A wanted density for W3MoSe8 (Pmm2), reached by changing the biaxial strain in the (010) plane

This search looks for the biaxial strain in the (010) plane that gives W3MoSe8 (Pmm2) a density of 8.726 g/cm³, within 0.030 g/cm³. All runs use PBE+D3(BJ) in VASP. Calculations can be done for 0, +1.5, +3 and +4.5 % and for no other settings.

The search starts at +3 %, which gives 8.505 g/cm³.

The result is too low. From physics, stretching a crystal usually lowers its density. That points to +1.5 % as the next setting. +1.5 % gives 8.710 g/cm³.

This is close enough. The search is complete after two runs.